### Searching among crystals of space group Cm for a target effective electron mass

Which of these 10 crystals of space group Cm has an effective electron mass of 0.317 mₑ, within 0.030 mₑ? To answer that, the candidates were calculated one at a time with rSCAN in VASP 6.6.1. For the crystal structures, a relaxation with another method, PBEsol, was done first. We already have the band gap of each candidate from previous calculations. They are:

| candidate | band gap (eV) |
|---|---|
| AlGa2P2N | 0.73 |
| AlGa3In2AsP5 | 1.43 |
| AlGa2SbP2 | 1.05 |
| Al3Ga3InAs7 | 1.31 |
| Al3Ga3InN7 | 2.25 |
| Ga2AsP | 1.38 |
| AlGa3In2As5P | 0.83 |
| NbVO5 | 1.91 |
| ZrWMoO8 | 3.16 |
| YSc4In2N7 | 1.26 |

Earlier results for crystals of space group Cm show that those with a larger band gap mostly have a larger effective electron mass. That gives a sensible way to choose which candidate to try.

The search begins with Ga2AsP. Its effective electron mass is 0.168 mₑ.

This is less than the target, which points toward a larger band gap. NbVO5, with 1.91 eV, gives 1.357 mₑ.

A straight line through the last two results puts the target at a band gap of about 1.45 eV. Of the crystals left, AlGa3In2AsP5 comes nearest (1.43 eV), and it gives 0.209 mₑ.

So the search ends here with no hit. It is worth seeing how that conclusion is reached. The results and the guiding rule together say the wanted crystal should have a band gap between 1.43 eV and 1.91 eV, and when I checked the candidates we had not run yet, none of them fell between those values. The closest result was AlGa3In2AsP5's, at 0.209 mₑ.